Searching among crystals of four elements for a chosen bulk modulus

The search here runs through 11 crystals of four elements, looking for a bulk modulus of 114 GPa within 7 GPa. Each candidate is calculated in turn with MACE-MPA-0, using MACE 0.3.16. The table below lists the volume per atom of each candidate, taken from earlier calculations.

| candidate | volume per atom (Å³) |
|---|---|
| Hg4Te2SeS (P3m1) | 33.1 |
| MnAlIn2O6 (P-3m1) | 11.7 |
| LaMn2Ge2C (P4/mmm) | 15.2 |
| TaNbGa2O8 (I-4m2) | 11.4 |
| Ta2NbSi4Ge2 (C2) | 15.0 |
| CoPdSiGe (Pm) | 14.0 |
| AlGaAg2S4 (I-4) | 22.0 |
| AlBPN (Pmc2_1) | 12.0 |
| Si5GeSnC3 (Cm) | 14.7 |
| InCuSnBi (P3m1) | 26.4 |
| BiSbAs2O10 (P-1) | 14.7 |

A useful pattern holds for crystals of four elements in earlier results: a larger volume per atom mostly comes with a lower bulk modulus. To begin, CoPdSiGe is calculated. Its bulk modulus is 154 GPa. Since the value is above the target, LaMn2Ge2C follows, its volume per atom of 15.2 Å³ being larger. It returns 101 GPa. Since the value is below the target, Si5GeSnC3 follows, its volume per atom of 14.7 Å³ being smaller. It returns 115 GPa. That matches the target of 114 GPa, so this crystal is the one sought.